BiSb3Te3Se3 (R3m), uniaxial stress. Want 0.894 GPa, within 0.090 GPa. Will scan strain along [100] under uniaxial stress. PBE+D3(BJ) calculations in VASP. The available settings are -1.6, -0.8, +0.8 and +1.6 %. Nothing in between can be run.

First run at +0.8 %: 0.443 GPa.

So far the value is too low. We know that more stretching needs more tensile stress. That points to +1.6 %, which gives 0.909 GPa.

That is within the tolerance. We stop here.